There are 11 crystals that contain iridium to choose from. We look for one with a volume per atom of 23.187 Å³, within 0.200 Å³. The volume per atom is calculated with LDA in SIESTA 5.4.2, one candidate at a time. The following table gives the known mean atomic mass of every candidate.

| candidate | mean atomic mass (u) |
|---|---|
| IrP2 (P2_1/c) | 84.7 |
| Al3NiCuIr (Cmcm) | 65.9 |
| ZnIr (CsCl type) | 128.8 |
| CuIr (P4/mmm) | 127.9 |
| Ir2P (antifluorite) | 138.5 |
| LiCoIrSi (F-43m) | 71.5 |
| Ga2Ir (P4/mmm) | 110.6 |
| NiPt2IrSi4 (Pm) | 94.2 |
| AlIr3Pb2I2 (Imm2) | 159.0 |
| Ca2IrO4 (Cmce) | 48.1 |
| PdIrGe (P6_3/mmc) | 123.8 |

The choice is guided by earlier results for crystals that contain iridium. In those, the mean atomic mass and the volume per atom mostly increase together. A higher mean atomic mass therefore points to a larger volume per atom. We start with IrP2. The result is 14.903 Å³. The result is below the target. The next candidate should have a higher mean atomic mass. We take AlIr3Pb2I2, whose mean atomic mass is 159.0 u. It gives 23.253 Å³. This is the crystal we were looking for. The search stops here.